# The minimum direct gap of sheets that contain zirconium and the search for a given value

The question was which of 10 sheets that contain zirconium has a minimum direct gap of 0.963 eV, within 0.040 eV. The minimum direct gap had to be calculated with r2SCAN+D3(BJ) in VASP for one candidate at a time. Earlier calculations provide the mean nearest-neighbour distance for all of the candidates, which I list here.

```
candidate             form  mean nearest-neighbour distance (Å)
ZrTi2Sn2Se10  single layer                                2.610
ZrTiP2Cl2         3 layers                                2.480
ZrSn2S6       single layer                                2.561
ZrPt2Te3Se3   single layer                                2.592
ZrSn3S8       single layer                                2.563
ZrSnSe2S2     single layer                                2.599
ZrHf3Se8          2 layers                                2.666
ZrSe3             2 layers                                2.539
ZrSn3Se8          2 layers                                2.698
ZrSeS2        single layer                                2.390
```

Among sheets that contain zirconium, a larger mean nearest-neighbour distance has mostly gone together with a smaller minimum direct gap in earlier results, and this guided the search.

The first candidate was ZrSn3Se8, for which the minimum direct gap came out as 0.600 eV. To bring the value up, the next crystal needed a smaller mean nearest-neighbour distance. I took ZrTi2Sn2Se10, with 2.610 Å, and the result was 0.568 eV. With ZrTi2Sn2Se10 the result moved the wrong way, contrary to expectation from the mean nearest-neighbour distance. Other factors evidently play a part, and I carried on with the search. As the value was too low, I moved to ZrSe3, whose mean nearest-neighbour distance of 2.539 Å is smaller. It gave 0.973 eV. This crystal is therefore the one sought, found after three runs.